The question is at which strain along [0001] under uniaxial stress the c-axis product of resistivity and mean free path of LaAl2Ge2 (P-3m1) reaches 65.96 ×10⁻¹⁶ Ω m², within 0.70 ×10⁻¹⁶ Ω m². I answer it with PBEsol calculations in VASP. I can run the calculations only at the following settings: -2, -1, 0, +1 and +2 %.

My first calculation is at 0 %, with a result of 59.31 ×10⁻¹⁶ Ω m². Too low so far. Since a single point does not tell me the direction, I run at -2 % as well and obtain 68.13 ×10⁻¹⁶ Ω m². With the target between the values at -2 % and 0 %, the next run is at -1 %. It yields 64.63 ×10⁻¹⁶ Ω m². No available setting meets the tolerance. The target of 65.96 ×10⁻¹⁶ Ω m² lies between the results for -2 % and -1 %, which are neighbouring settings, but neither result is close enough. The closer of the two is -1 %, at 64.63 ×10⁻¹⁶ Ω m². A straight line between the two results reaches 65.96 ×10⁻¹⁶ Ω m² at about -1.4 %.

I list the complete sequence of runs below, in the order in which I performed them.

```json
[
  {"strain (%)": 0, "c-axis product of resistivity and mean free path (×10⁻¹⁶ Ω m²)": 59.31},
  {"strain (%)": -2, "c-axis product of resistivity and mean free path (×10⁻¹⁶ Ω m²)": 68.13},
  {"strain (%)": -1, "c-axis product of resistivity and mean free path (×10⁻¹⁶ Ω m²)": 64.63}
]
```